Selecting among point defects in crystals that contain chlorine by gap between filled and empty levels

We seek, among 9 point defects in crystals that contain chlorine, a crystal whose gap between filled and empty levels is 0.7 eV, to within 0.1 eV. Candidates are calculated one after another with r2SCAN+D3(BJ) in the unnamed plane-wave code. For each candidate, the change in volume per atom is already known from previous calculations. The table below shows these values.

```
candidate    crystal structure                      defect  change in volume (%)
CaCl2                     R-3m  Br-doped, cell of 48 atoms                 0.621
BeCl2                     Ibam  Se-doped, cell of 30 atoms                 0.798
Al2PBrCl2                 P2/m  Ti-doped, cell of 24 atoms                −0.208
SbI3Cl8                    P-1   O-doped, cell of 36 atoms                −1.557
CdCl2                    P-4m2  In-doped, cell of 24 atoms                 0.709
ZrI2Cl2                   P2/c  Se-doped, cell of 30 atoms                 0.237
Hg3Bi2S2Cl8               C2/m                      25% Pb                −0.266
K3I2Cl                   P-3m1   S-doped, cell of 24 atoms                −2.102
Sn2AsPCl2                   Pm                     12.5% S                 0.372
```

Earlier work on point defects in crystals that contain chlorine shows a common tendency. Those with the larger change in volume per atom mostly also have the larger gap between filled and empty levels. The next candidate is chosen with this in mind. We begin with Hg3Bi2S2Cl8 with 25% Pb, which gives 0.0 eV. The next candidate, Se-doped ZrI2Cl2, has a larger change in volume per atom of 0.237 %, since the last result was too low. It gives 0.7 eV. With this result the target is met within the tolerance. This crystal is the answer, and the search took two runs.